Question: at which biaxial strain in the (110) plane does the mean nearest-neighbour distance of CdTe (zinc blende) come to 2.8600 Å, within 0.0010 Å? I answer it with TPSS calculations in VASP. The available settings are -1, -0.5, 0, +0.5 and +1 %, and nothing in between.

I begin with 0 % and get 2.8629 Å. Current result: too high. Because stretching a crystal usually moves its atoms apart, the next setting is −0.5 %. It gives 2.8558 Å. The results for −0.5 % and 0 % lie on either side of 2.8600 Å, and these two settings are neighbours. Both are outside the tolerance, so the search stops here. 0 % comes closest, with 2.8629 Å. A linear estimate gives −0.20 % for the target.